Which of 14 crystals of space group Cm has a volume per atom of 25.85 Å³, within 0.60 Å³? I calculated the volume per atom for one candidate at a time, using PBE in CP2K. Each candidate's mean atomic mass is known beforehand and listed here.

| candidate | mean atomic mass (u) |
|---|---|
| Sr2Ge2As3Cl3 | 65.16 |
| Si3Ge2PbC2 | 57.59 |
| MgGe2SnSb4 | 96.91 |
| Ba4Zn2BiSb3 | 125.43 |
| Si3Ge2 | 45.90 |
| Al5GaSb2As4 | 62.32 |
| SiGeSn | 73.14 |
| Ga2B3Sb2N3 | 45.74 |
| TaSiGe | 93.89 |
| Si2Ge3Sn3 | 78.77 |
| LuAlGaInO6 | 48.25 |
| Ga2In4As5P | 83.69 |
| Sr2Sn2As3Cl3 | 74.38 |
| Ge3TeSeS | 76.09 |

In earlier results for crystals of space group Cm, the volume per atom was mostly larger where the mean atomic mass was higher. I took this as the guide for the search.

1. The first candidate is Ga2In4As5P, with a volume per atom of 27.28 Å³.
2. That is too high, so the next candidate has a lower mean atomic mass: Si2Ge3Sn3, at 78.77 u. It gives 27.66 Å³.
3. Contrary to expectation from mean atomic mass, the result for Si2Ge3Sn3 lies further from the target. The search continues with another candidate. Since the value is too high, the next choice is SiGeSn, whose mean atomic mass is lower at 73.14 u. The result is 26.50 Å³.
4. Since the value is too high, the next choice is Al5GaSb2As4, whose mean atomic mass is lower at 62.32 u. The result is 25.77 Å³.

This is the crystal I was looking for, so the search ends here.